Using Quantum ESPRESSO with PBEsol, candidates among 14 point defects in crystals that contain nitrogen are calculated one by one until one has a change in volume per atom of -2.19 %, within 0.20 %. Listed here: distance to the site's neighbours for every candidate, taken from earlier calculations.

```
candidate  crystal structure                                                               defect  mean distance to neighbours (Å)
Ga3AsN2                 P3m1                                            S-doped, cell of 24 atoms                            2.399
Ti2NbMoN4              P-3m1                                            W-doped, cell of 32 atoms                            2.161
HfTiN                   Cmmm                                                               25% Pb                            2.522
Sc3Al2N5              I4/mmm                                                             16.7% Ti                            2.142
TaMoCN                  P3m1                                                             11.1% Sb                            2.447
HfTiN2                  P3m1                                                              16.7% O                            2.245
NbN                  WC type                  12.5% Sn, +0.75% biaxial strain in the (0001) plane                            2.363
Zr4Al2CN               P-3m1                                            H-doped, cell of 32 atoms                            2.351
InN              zinc blende                                           Ti-doped, cell of 32 atoms                            1.945
Ti2AlN              P6_3/mmc                                            O-doped, cell of 32 atoms                            2.087
Ti4AlN3             P6_3/mmc                                                             12.5% Mn                            1.872
Sc3AlN4                 Pmmm  S-doped, +0.75% biaxial strain in the (100) plane, cell of 32 atoms                            2.362
AlGa5N6                   R3                                                               10% Fe                            1.958
GaAl3N4                P-43m                                            C-doped, cell of 32 atoms                            1.957
```

Earlier results for point defects in crystals that contain nitrogen show that those with a larger distance to the site's neighbours mostly have a larger change in volume per atom. This guides the choice. For C-doped GaAl3N4, taken first, the change in volume per atom is 1.09 %. Since the value is too high, a crystal with a smaller distance to the site's neighbours is chosen next. This is Ti4AlN3 with 12.5% Mn, with 1.872 Å, and it gives -2.33 %. This crystal fits the target, and the search ends after two runs.